At which share of Cd replaced by Mg does the mean nearest-neighbour distance of ZnCdO2 (P3m1) reach 2.005 Å, within 0.002 Å? Calculations with PBE in the unnamed plane-wave code answer this. Calculations are available only at the following settings: 0, 33.3, 66.7 and 100 %.

The first run, at 100 %, gives 1.995 Å.

Since the first run already sat at one end of the range of settings and its value was too low, the remaining candidates all lie on one side of it. Of these, 66.7 % comes next, and it gives 2.004 Å. This is within the tolerance of the target, so the search ends here.